Search over 12 crystals that contain indium. Target band gap: 0.96 eV within 0.06 eV. Each candidate is a separate r2SCAN+D3(BJ) calculation in GPAW 26.7.0. Before these calculations, the geometries were relaxed with PBE+D3(BJ). The mean atomic mass is already known for every candidate:

| candidate | structure | mean atomic mass (u) |
|---|---|---|
| GaInTeSe | P3m1 | 97.8 |
| Ga3InSe3S | P3m1 | 74.1 |
| InSbTe2S | R3m | 104.8 |
| InTe | R3m | 121.2 |
| InN | WC type | 64.4 |
| In2BiSb | P4mm | 140.1 |
| Ga3InS4 | P3m1 | 56.5 |
| GaInSe2 | C2/m | 85.6 |
| Ga6In6TeSe9S2 | P31m | 83.7 |
| Al2In4Se3S3 | Cm | 70.5 |
| In2Te3 | P3m1 | 122.5 |
| In2SeS | P3m1 | 85.2 |

Known trend for crystals that contain indium: as mean atomic mass rises, band gap mostly falls. The choice of candidates follows this.

The first candidate is InTe. Its band gap comes out as 0.54 eV. That is too low. Next comes a crystal with a lower mean atomic mass: GaInTeSe, at 97.8 u. It gives 0.33 eV. Unexpected: GaInTeSe ends up further from the target. The mean atomic mass is not the whole story. The search continues. Since the result was below the target, I moved to a lower mean atomic mass and took Al2In4Se3S3 (70.5 u). This gave 1.57 eV. By a straight line through the last two points, the target lies at a mean atomic mass of about 83.9 u. The next pick is Ga6In6TeSe9S2 (83.7 u), which gives 0.97 eV. This is the crystal the search was for. The search ends.